The question here is simple: which biaxial strain in the (0001) plane gives NaSbO3 (R-3) a static permittivity of 8.27, to within 0.07? We answer it step by step with PBE calculations in VASP. Runs are possible at -1.2, 0, +1.2 and +2.4 %, and at no other settings in between or beyond these.

A first run at +1.2 % returns 8.43. We are above the target, and we cannot tell from one result which way to go. A run at 0 % gives 8.08. Neither 0 % nor +1.2 % gives a result within the tolerance, even though the target of 8.27 lies between them and they are adjacent settings. The closest result is 8.43, from +1.2 %. If we join the two results with a straight line, the target is reached at about +0.7 %.